### Finding a crystal with a chosen minimum direct gap among crystals of three elements

Among 12 crystals of three elements, one is sought whose minimum direct gap is 3.949 eV within 0.100 eV. Calculations with PW91 in Quantum ESPRESSO are run on one candidate after another. Before the calculations, each structure was relaxed with PBEsol. For guidance, here is the known mean atomic mass of each candidate.

\begin{tabular}{lrr}
\hline
candidate & structure & mean atomic mass (u) \\
\hline
ScBN2 & R3m & 20.9 \\
InTlS2 & R-3m & 95.8 \\
Sc3In2N5 & I4/mmm & 43.5 \\
ZrTi3O8 & P-4m2 & 30.2 \\
AlInP2 & R3m & 50.9 \\
ZrHfO4 & I4\_1/a & 55.6 \\
ZnAl2O4 & spinel & 26.2 \\
LuGaO3 & R3 & 58.5 \\
Cd3SeS2 & Cm & 80.1 \\
Zn3HgS4 & P3m1 & 65.6 \\
YAlN2 & C2/m & 36.0 \\
TiCdAs2 & R3m & 77.5 \\
\hline
\end{tabular}

Among crystals of three elements, a higher mean atomic mass has mostly gone with a smaller minimum direct gap in earlier results. That guides the choice here. First up is TiCdAs2, with a minimum direct gap of 0.838 eV. The last result sits below the target. Next comes ZnAl2O4, with its lower mean atomic mass of 26.2 u, and it gives 4.096 eV. Drawing a straight line through the last two results, the target should lie near a mean atomic mass of 28.5 u. The closest remaining candidate is ZrTi3O8 (30.2 u), which gave 2.268 eV. The window for the mean atomic mass is 26.2 u to 30.2 u, based on the results so far and the rule guiding the search. Checked against the untried candidates, it comes up empty. The nearest value we found was 4.096 eV, for ZnAl2O4. The search ends without a match.